We search 10 crystals that contain zirconium for one with a Fermi velocity of 2.786 ×10⁵ m/s within 0.090 ×10⁵ m/s, calculating the Fermi velocity with LDA (VWN) in FLEUR for one candidate at a time. We use crystal structures that were previously relaxed with PBEsol. Each candidate's mean atomic mass, known in advance, appears in the table below.

| candidate | structure | mean atomic mass (u) |
|---|---|---|
| ZrWN2 | P-3m1 | 76 |
| Zr3Hf | Cu3Au type | 113 |
| ScZr3 | Cu3Au type | 80 |
| ZrAg | P4/nmm | 100 |
| ZrAu2 | I4/mmm | 162 |
| ScZrGaAu | F-43m | 101 |
| LuZrHf2 | Pmm2 | 156 |
| ZrTiN2 | P-6m2 | 42 |
| ZrCu | WC type | 77 |
| ZrTiN2 | R-3m | 42 |

Among crystals that contain zirconium, a higher mean atomic mass mostly goes with a lower Fermi velocity in earlier results. We use this trend to choose the next candidate.

The search begins with ZrTiN2 (P-6m2), which yields 4.251 ×10⁵ m/s. The value exceeds the target, and we choose ScZr3, whose mean atomic mass is higher at 80 u. It gives 3.582 ×10⁵ m/s. The straight line through the last two results meets the target at a mean atomic mass of about 125 u, so Zr3Hf, with 113 u, comes next. It gives 4.658 ×10⁵ m/s. With Zr3Hf, the result moves the wrong way, against the rule of thumb. This means mean atomic mass does not account for everything, and we go on with the search. To bring the value down, we select ZrAu2, whose mean atomic mass of 162 u is higher, and obtain 2.524 ×10⁵ m/s. A linear estimate from the last two points suggests a mean atomic mass near 156 u. The closest remaining candidate is LuZrHf2, at 156 u, giving 2.843 ×10⁵ m/s. The result identifies this crystal as the one sought.